# Searching crystals of space group R3m for the desired maximum zone-centre phonon frequency without LO shift

The aim here is to find which of 15 crystals of space group R3m has a maximum zone-centre phonon frequency without LO shift of 279.57 cm⁻¹ within 20.00 cm⁻¹, calculating the maximum zone-centre phonon frequency without LO shift with SevenNet-l3i5 in SevenNet for one candidate at a time. For every candidate, the table below gives the mean atomic mass, which was known beforehand.

```
candidate   mean atomic mass (u)
Li2Sn2C3                      41
TiSnPb2O6                     68
GaHgSbS                      106
InBSb2                        92
ZrVC                          51
MgHg3Se2S2                   106
ZrHfPb2O6                     78
Ru4GeC3                       64
NbSiC2                        36
Ge4Sn5C                       90
ZnSiN2                        30
SiGePbC                       80
Mg5Te4S                       66
In2Pd3PCl                     88
Cd2Sn2C3                      71
```

Since earlier results for crystals of space group R3m mostly pair a higher mean atomic mass with a lower maximum zone-centre phonon frequency without LO shift, candidates were chosen with this in mind.

The search begins with ZrVC, which gives a maximum zone-centre phonon frequency without LO shift of 602.90 cm⁻¹.

Since the result lies above the target, the next candidate has a higher mean atomic mass. It is In2Pd3PCl, at 88 u, and it gives 388.05 cm⁻¹.

To bring the value down, the search moves to a higher mean atomic mass and takes MgHg3Se2S2 (106 u), which gives 276.38 cm⁻¹.

The value is close enough to 279.57 cm⁻¹ to identify this crystal as the one sought, after three runs.